# Which of the crystals that contain silicon has the wanted maximum atomic spin moment

Among 14 crystals that contain silicon, I searched for a maximum atomic spin moment of 6.6 μB within 0.2 μB, running PBEsol in VASP for one candidate at a time.

Known mean nearest-neighbour distances from earlier calculations, per candidate:

\begin{tabular}{lrr}
\hline
candidate & structure & mean nearest-neighbour distance (Å) \\
\hline
Co2Pd3Pt2Si & Pm & 2.56 \\
La2CoSiO6 & P4/mmm & 1.97 \\
SmMn2Si2 & I4/mmm & 2.48 \\
CrFeSi2 & P2\_1 & 2.27 \\
LaCeCo2Si2 & P4mm & 2.52 \\
SrEuSi3Ge & Imm2 & 2.60 \\
CoNi2Ru3Si3 & I-4m2 & 2.34 \\
Ti3V3Si2Ge & P-6 & 2.49 \\
SrEuSi2Ge2 & Imm2 & 2.63 \\
TiWSi2O8 & Pmm2 & 1.80 \\
Nb2Co2NiPtSi4 & C222 & 2.34 \\
MnCoSi & half-Heusler & 2.32 \\
Sc2CoSiAs4 & P-6m2 & 2.47 \\
ZrVIrSi2 & I-4m2 & 2.47 \\
\hline
\end{tabular}

Earlier results for crystals that contain silicon show that those with a larger mean nearest-neighbour distance mostly have a larger maximum atomic spin moment. That guides the choice here.

The first run, for TiWSi2O8, gives 0.3 μB.

The result is too low. Sc2CoSiAs4, whose mean nearest-neighbour distance is 2.47 Å and so larger, gives 1.5 μB.

Since the value is too low, a larger mean nearest-neighbour distance is needed. SrEuSi3Ge, with 2.60 Å, gives 6.5 μB.

That is close enough to 6.6 μB to be within the tolerance, so this crystal is the one sought.